The task is to find, among 13 crystals that contain germanium, a crystal with an effective electron mass of 0.41 mₑ, to within 0.03 mₑ. Each candidate is calculated separately with PBE in VASP. Known values of the band gap from earlier calculations are given for all candidates in the table below.

| candidate | structure | band gap (eV) |
|---|---|---|
| HfGePb2N4 | Cm | 1.85 |
| ZnGeP2 | Pna2_1 | 0.97 |
| BaSrCaMgGe2O8 | P3m1 | 3.62 |
| ZnAg2GeS4 | I-42m | 0.49 |
| HfGeN2O | Cm | 2.38 |
| Zn2GeSnO6 | Ima2 | 1.74 |
| CdGeN2 | P2_1/c | 0.66 |
| HfTi2GeO8 | Imm2 | 1.47 |
| MgZn4GeO6 | P3m1 | 0.56 |
| SiGe2PbO8 | P3 | 1.68 |
| HfGeSn2O8 | Immm | 1.25 |
| Hf2GeSn3N8 | Pm | 0.73 |
| Zr2TiGeO8 | P-4m2 | 1.22 |

Within crystals that contain germanium, earlier results show that the effective electron mass is mostly larger when the band gap is larger. Candidates are chosen with this in mind.

The first candidate is MgZn4GeO6. Its effective electron mass comes out as 0.23 mₑ. The result falls short of the target. We pick a crystal with a larger band gap, Zr2TiGeO8 at 1.22 eV, and obtain 0.40 mₑ. This is the crystal the search was looking for.